A crystal with the wanted band gap among crystals that contain germanium

To find a band gap of 1.458 eV within 0.050 eV among 15 crystals that contain germanium, we calculated the candidates one at a time with PBEsol in FLEUR. The crystal structures were relaxed with rev-vdW-DF2 before these calculations. The mean atomic mass is already known for every candidate and is listed below.

```
candidate,mean atomic mass (u)
MgGeO2 (P4/nmm),32
GeSnTeSe (R3m),99
GeSb2Te4 (I-4m2),118
Ge8Te2Se3S3 (Pm),73
ScInGe2Te5 (P3m1),105
ScGe2SbTe5 (P3m1),106
MgGe2SnO4 (I4mm),44
GeSnO2 (P4/nmm),56
Sc2GeSb2S7 (P-3m1),53
GeSiC2 (P-6m2),31
Ge2Sn2TeSe3 (Pm),93
ZnGe2SnO4 (I4mm),49
Ge2Sb2Te5 (P-3m1),114
Ge2BiSbSe5 (P3m1),97
GePbI2Br2 (R-3m),116
```

Among crystals that contain germanium, a higher mean atomic mass has mostly gone with a smaller band gap in earlier results, and the search uses that as a guide.

The first candidate is ScGe2SbTe5, with a band gap of 0.406 eV. Too low. We move to a lower mean atomic mass and try GeSiC2 (31 u), which gives 1.429 eV. This is the crystal the search was after, found after two runs.